The aim was to find the biaxial strain in the (10-10) plane that brings the volume per atom of YSc2Al2N5 (R3m) to 10.764 Å³, within 0.020 Å³. I calculated it with MACE-MPA-0+D3(BJ) in MACE. Only the settings -0.75, 0, +0.75 and +1.5 % are open to calculation here.

At 0 %, the first run gives 10.641 Å³.
The current value is too low. From physics, stretching a crystal usually gives it more volume. The next setting is therefore +0.75 %, and there the value is 10.751 Å³.
I accepted this value, since it lies within the tolerance, and made no further runs.